Which of the 15 crystals that contain lead reaches a minimum direct gap of 4.21 eV, within 0.20 eV? The candidates are calculated in turn with r2SCAN0, using VASP 6.6.1. The geometries entering these calculations come from an earlier relaxation with r2SCAN.

For all candidates, the mean atomic mass is known in advance:

```
candidate   structure  mean atomic mass (u)
TlPbCl3          Pnma                   104
BaZr2PbO6      P4/mmm                    62
BaZr2PbO6        P4mm                    62
BaSn2PbO6      P4/mmm                    68
BaTi2PbO6        P4mm                    54
Pb5Te2Se3        R-3m                   153
TlPbI3           Pnma                   158
Ti2SnPb3O9         Pm                    65
ZrTiPb2O6       Fm-3m                    65
Hg5PbSe3S3         Cm                   129
CaTi2PbO6        P4mm                    44
Zn5PbSe3S3         Cm                    72
TlPbBr3          Pnma                   130
Mg5PbSe3S3         Cm                    55
Ba2TiPbO6      P4/mmm                    63
```

Earlier results for crystals that contain lead show that those with a higher mean atomic mass mostly have a smaller minimum direct gap. This guides the choice of the next candidate.

For Pb5Te2Se3, taken first, the result is 1.66 eV. Since the value lies below the target, Zn5PbSe3S3 follows, with its lower mean atomic mass of 72 u. It yields 3.61 eV. A straight line through the last two results puts the target at a mean atomic mass of about 47 u. Of the remaining candidates, CaTi2PbO6 comes nearest (44 u), and it gives 5.49 eV. From the last two results, a linear estimate places the target near a mean atomic mass of 63 u. Ba2TiPbO6, with 63 u, is the nearest candidate left and gives 3.46 eV. According to a straight line through the last two points, the target lies at a mean atomic mass of about 56 u. The remaining candidate closest to this is Mg5PbSe3S3 (55 u), giving 4.10 eV. This agrees with the target of 4.21 eV within the tolerance, which identifies the crystal sought after five runs.